# Locating the pressure at which KCl (rock salt) attains a given lattice parameter a

Calculations with r2SCAN in VASP are used to locate the pressure at which the lattice parameter a of KCl (rock salt) reaches 6.162 Å to within 0.020 Å. Runs are limited to 0, 1, 2, 3 and 4 GPa, and no intermediate settings are available.

Starting at 4 GPa, we obtain 5.994 Å.

Physically, pressure usually shortens the lattice parameters. As the value so far is too low, the next run was made with 3 GPa, which yields 6.051 Å.

A linear estimate from the last two results places the target near 1.1 GPa. We therefore run at 1 GPa, the closest available setting, and obtain 6.193 Å.

As the target lies between what was found at 1 GPa and at 3 GPa, the search continues at 2 GPa, which gives 6.116 Å.

The target of 6.162 Å falls between the results obtained for 1 GPa and 2 GPa, two adjacent settings, and both miss it by more than the tolerance. The search therefore ends with 1 GPa as the closest setting, at 6.193 Å. A straight line through the two results reaches the target near 1.4 GPa.